Finding the biaxial strain in the (001) plane at which ZrSnPb2O6 (Pmm2) reaches a given band gap

Consider ZrSnPb2O6 (Pmm2). Calculations with PBE in GPAW 26.7.0 are used to find the biaxial strain in the (001) plane at which its band gap equals 2.207 eV, to within 0.005 eV. In this exercise the calculations can be carried out only at the settings -1, -0.5, 0, +0.5 and +1 %, so the answer must be chosen from among these values.

The first run, at 0 %, gives 2.232 eV. The value is above the target. Since one run alone does not show the direction, we try −1 % next and obtain 2.263 eV. If the last two results are joined by a straight line, the target falls at about +0.81 %. We calculate at +1 %, the available setting nearest to it, and get 2.172 eV. With the target bracketed by the runs at 0 % and +1 %, we take +0.5 % as the next setting and find 2.205 eV. The result is within the tolerance of the target, so we stop here, having made four runs. Interpolation between the calculated points puts the setting for exactly 2.207 eV at roughly +0.463 %.